**Searching crystals of space group I4/mmm for a wanted basal-plane Drude plasma energy**

Which of 9 crystals of space group I4/mmm has a basal-plane Drude plasma energy of 4.62 eV, within 0.10 eV? We calculate the basal-plane Drude plasma energy with PBEsol in VASP, one candidate at a time. Earlier calculations give the Fermi velocity of each candidate:

| candidate | mean Fermi velocity (×10⁵ m/s) |
|---|---|
| PdPt2 | 3.419 |
| NiAg2 | 4.640 |
| TiTaAl2 | 4.285 |
| AlAu2 | 11.547 |
| Pt | 6.730 |
| AlTc2 | 4.365 |
| Zr3Sn | 3.226 |
| NbNi3 | 4.064 |
| CuPt2 | 3.534 |

For crystals of space group I4/mmm, a higher Fermi velocity mostly means a higher basal-plane Drude plasma energy. We use this to choose the next candidate.

1. We start with TiTaAl2. The result is 4.90 eV.
2. The result is above the target. Next: a crystal with a lower Fermi velocity, namely NbNi3 (4.064 ×10⁵ m/s). Result: 4.57 eV.

This crystal meets the target of 4.62 eV. The search ends after two runs.